## Search over biaxial strain in the (0001) plane for a prescribed strain normal to the plane in WS2 (P6_3/mmc)

The aim is to find the biaxial strain in the (0001) plane at which the strain normal to the plane of WS2 (P6_3/mmc) equals -0.5 % to within 0.1 %. Calculations were performed with PBE+D3(BJ) in VASP. The computed settings are restricted to -3, -1.5, +1.5 and +3 %.

The initial calculation at -3 % yields 1.0 %. Because a crystal that is stretched in a plane usually gets thinner across it and the present value is too high, setting -1.5 % was taken next. It gave 0.5 %. A straight line through the last two runs reaches the target at about +1.5 %. The nearest available setting is +1.5 %, which gives -0.5 %. The deviation from the target of -0.5 % is within the tolerance, and the search ends after three runs.